We sought the biaxial strain in the (0001) plane at which the strain normal to the plane of WMoN2 (P-3m1) reaches -0.48 % within 0.05 %, using MACE-MPA-0 calculations in MACE. Calculations are available only at the following settings: -1, -0.5, +0.5 and +1 %.

We began at +0.5 %, which yields -0.26 %.
It is known that a crystal that is stretched in a plane usually gets thinner across it. As the value so far was too high, the search moved to +1 %, where the result was -0.51 %.
With the target of -0.48 % reproduced within the tolerance, the search is complete.
Interpolation between the calculated points places the exact value of -0.48 % near +0.940 %.